## Elastic constant C11 across crystals that contain nitrogen: a screening study

This search covers 13 crystals that contain nitrogen, and the aim is an elastic constant C11 of 218.6 GPa within 10.0 GPa. Candidates are calculated one by one with PET-OMAD-S in UPET.

The table below lists the formation energy for each candidate, taken from earlier calculations.

```
candidate,structure,formation energy (eV/atom)
Zr3WN4,P-6m2,-1.498
ZrHfNb2N4,P-6m2,-1.628
Ga4PN3,P-43m,-0.363
Hf3InN4,Pm-3m,-1.293
Sc3GaIn3N7,R3m,-0.827
Zr5SiN8,F-43m,-1.487
TaN,WC type,-1.356
V3B3N8,P-6,-0.716
ZrMo3N4,P-3m1,-0.816
NbAlN,P4/nmm,-0.697
Hf2TiC2N,P3m1,-1.328
Ga5InAs5N,P3m1,-0.127
Ta2Nb2CN,P3m1,-0.784
```

Earlier results for crystals that contain nitrogen show that those with a higher formation energy mostly have a lower elastic constant C11, and this guides the choice. A first calculation, for V3B3N8, yields an elastic constant C11 of 332.5 GPa. The value lies above the target, so the search turns to a higher formation energy and takes Ga4PN3, at -0.363 eV/atom. This gives 212.0 GPa. Here the search stops, since this crystal meets the target within the tolerance.